Target: a Fermi velocity of 5.96 ×10⁵ m/s, within 0.10 ×10⁵ m/s, among 8 crystals of space group R-3m. Candidates were calculated one by one with PBE in GPAW 26.7.0. The mean nearest-neighbour distance of each candidate is already known from earlier calculations:

| candidate | mean nearest-neighbour distance (Å) |
|---|---|
| HgPSe2 | 2.7439 |
| AlAuTe2 | 2.8866 |
| Ti2PN | 2.2362 |
| ZrWC2 | 2.2331 |
| NbCr | 2.6179 |
| GaBi | 3.2726 |
| MnCoS2 | 2.4187 |
| Ti2CN | 2.1437 |

For crystals of space group R-3m, earlier results show that a larger mean nearest-neighbour distance mostly goes with a higher Fermi velocity. The choice of candidate follows this. The first candidate is AlAuTe2, with a Fermi velocity of 7.16 ×10⁵ m/s. Above the target, hence a smaller mean nearest-neighbour distance: HgPSe2, with 2.7439 Å, gives 6.91 ×10⁵ m/s. From the last two runs, a linear estimate points to a mean nearest-neighbour distance of about 2.2016 Å. ZrWC2, with 2.2331 Å, is closest among the rest and yields 5.94 ×10⁵ m/s. So this is the one, and the search is complete after three runs.